On the share of Te replaced by Se required for a prescribed lattice parameter b of TaMoTe4 (single layer)

This study seeks the share of Te replaced by Se that brings the lattice parameter b of TaMoTe4 (single layer) to 6.00 Å, within 0.02 Å, by means of r2SCAN calculations with VASP 6.6.1. The set of settings at which runs were possible comprises 0, 25, 50, 75 and 100 % and no others.

At 50 %, the first result is 6.08 Å. The value lies above the target. To establish the direction of change, a second run at 25 % is made, giving 6.20 Å. From a linear estimate through the last two points, the target is expected near 67 %. We therefore run at 75 %, the closest available setting, and obtain 6.01 Å. The value thus meets the target of 6.00 Å within the stated tolerance, and the search ends here after three runs.